Matching a required density within crystals that contain nickel

Among 10 crystals that contain nickel, a crystal with a density of 9.55 g/cm³ (tolerance 0.20 g/cm³) is sought. Candidates are calculated one after the other with AM05 using VASP. Known values of the mean atomic mass are given for all candidates in the following table.

```
candidate      structure  mean atomic mass (u)
LiGaNi3Cu3          Amm2                  55.4
Ni2Pt4Si3           Amm2                 109.1
NiPt                R-3m                 126.9
NiIrGe            P4/nmm                 107.8
CoNiSiSn            P4mm                  66.1
ZnNiRu2           P4/mmm                  81.6
FeNiSb      half-Heusler                  78.8
FeNi3         Cu3Au type                  58.0
TaNi2Si2          I4/mmm                  70.9
NiCu             WC type                  61.1
```

Earlier results for crystals that contain nickel show that a higher mean atomic mass mostly goes with a higher density. This is used to guide the choice of candidates.

The first candidate is NiPt, and its density comes out as 16.31 g/cm³. Too high a value calls for a lower mean atomic mass, and TaNi2Si2, with 70.9 u, is calculated next, yielding 9.39 g/cm³. This crystal is accordingly taken as the one that was looked for, and no further crystals are examined.